# Adjustment of strain along [0001] under uniaxial stress toward a set minimum direct gap for LaTa3Pb3O12 (R3m)

The target was a minimum direct gap of 2.89 eV for LaTa3Pb3O12 (R3m), within 0.01 eV, reached by varying the strain along [0001] under uniaxial stress. The calculations used PBEsol in GPAW 26.7.0. Runs were possible only at -1, 0, +1 and +2 %.

The search started at -1 %, which gave 2.84 eV. The search opened at an extreme setting. The value there was under the target, so the next run moved inward to 0 %, which yielded 2.89 eV. That met the target of 2.89 eV within the tolerance, which closed the search.